Crystals that contain indium: search for a given minimum direct gap

We searched 8 crystals that contain indium for one with a minimum direct gap of 2.388 eV (within 0.090 eV). Candidates were calculated one after another with HSEsol in the unnamed code. We did not relax the structures again. They had been relaxed earlier with PBEsol. The candidates and their already known mean atomic masses were as follows.

| candidate | mean atomic mass (u) |
|---|---|
| AlGaInAs3 (P3m1) | 72.72 |
| AlInCu2O4 (P-3m1) | 41.61 |
| AlGaInSb3 (P3m1) | 96.13 |
| ScInN2 (P3m1) | 46.95 |
| ScInO3 (R3c) | 41.55 |
| AlGaInP3 (P3m1) | 50.74 |
| GaInCu2Se4 (I-4) | 78.44 |
| Sc2In2BN5 (Cm) | 40.04 |

Earlier results for crystals that contain indium showed that those with a higher mean atomic mass mostly have a smaller minimum direct gap. This guided the choice of candidates.

1. We started with AlInCu2O4, which gave 3.280 eV.
2. Too high. The next candidate, AlGaInP3, had a higher mean atomic mass of 50.74 u and came out at 1.921 eV.
3. A linear estimate gave about 47.60 u for the mean atomic mass. The closest candidate left was ScInN2, with 46.95 u, and it came out at 2.429 eV.

This was the crystal we were looking for, so the search ended after three runs.